We seek the biaxial strain in the (11-20) plane at which Mg2TeS (P3m1) has a strain normal to the plane of −1.805 % (tolerance 0.200 %). The strain normal to the plane is calculated with PBE, using SIESTA 5.4.2. Only -2, -1, +1 and +2 % may be used as settings for the runs.

At −1 % the result is 1.034 %.

At present the value is too high. It is known that a crystal that is stretched in a plane usually gets thinner across it, so the search moves to +2 %. This gives −1.729 %. Result: +2 % gives −1.729 %, which meets the target. Two runs were needed in all.